Ge2CO6 (C2): adjusting biaxial strain in the (001) plane to reach a chosen minimum direct gap

This search fixes the biaxial strain in the (001) plane for which Ge2CO6 (C2) reaches a minimum direct gap of 3.854 eV, give or take 0.008 eV. Calculations: PBEsol, VASP. We can run the calculations only at -1.6, -0.8, 0, +0.8 and +1.6 %.

The run at 0 % gives 3.782 eV.

That is too low, and one run does not show which way to go. A second run at +0.8 % gives 3.738 eV.

Drawing a straight line through the last two points puts the target near -1.31 %. At -1.6 %, the nearest option, we obtain 3.854 eV.

The result falls within the tolerance, and the search ends.